How to pick, from films with (100) faces, a crystal with a chosen ionisation energy

Which of 11 films with (100) faces has an ionisation energy of 7.2 eV, within 0.1 eV? We calculate the ionisation energy with LDA in CP2K, one candidate at a time. Here is the band gap for each candidate, as found in earlier calculations.

| candidate | crystal structure | film | band gap (eV) |
|---|---|---|---|
| BSbO4(100) | I-4 | 4.8 Å | 3.261 |
| ScBSe3(100) | I-4m2 | 3.6 Å | 0.400 |
| Al2O3(100) | C2/m | 5.8 Å | 4.466 |
| AlGa4Sb5(100) | Imm2 | 8.7 Å | 0.586 |
| KLaTi2O6(100) | I-42m | 8.2 Å | 2.335 |
| SiGe5(100) | I-4m2 | 4.0 Å, H-capped | 2.112 |
| Sn2SeS(100) | Pmn2_1 | 4.1 Å | 0.687 |
| Zn5TeS4(100) | I-4m2 | 7.7 Å | 1.454 |
| Sc2AlN3(100) | C2/m | 9.2 Å | 0.619 |
| Ga2BSb2As(100) | Imm2 | 4.0 Å | 0.924 |
| CaSO4(100) | Cmcm | 10.5 Å | 5.661 |

When we look at earlier results for films with (100) faces, a larger band gap tends to go with a higher ionisation energy. That gives us a sensible way to choose. To begin, we take Zn5TeS4(100), which gives 5.1 eV. Since the value falls short, we look for a larger band gap. Al2O3(100) has 4.466 eV, and its result is 7.2 eV. We are now close enough to the target of 7.2 eV, and this crystal is the one we wanted.